Target: a band gap of 1.994 eV, within 0.100 eV. The candidates are 10 crystals of space group R-3. Their band gap is calculated one by one with PW91 in VASP.

Earlier calculations supply the volume per atom. The table gives it for every candidate.

| candidate | volume per atom (Å³) |
|---|---|
| ZnWF6 | 14.2 |
| CaSnB2O6 | 11.3 |
| MgSnO3 | 11.7 |
| ZnPtF6 | 13.3 |
| BaSnB2O6 | 13.3 |
| Ba2LaRuO6 | 16.0 |
| SrSnB2O6 | 12.3 |
| CoCu5Sn6 | 18.9 |
| FeCu5Sn6 | 19.1 |
| Ge | 21.8 |

Earlier results cover crystals of space group R-3. In them, a smaller band gap usually accompanies a larger volume per atom. That trend guides which candidate comes next. The opening candidate is MgSnO3, with a result of 2.600 eV. That is too high. The next candidate has a larger volume per atom. It is ZnPtF6, with a volume per atom of 13.3 Å³. It gives 1.933 eV. This is the crystal sought. The search is complete.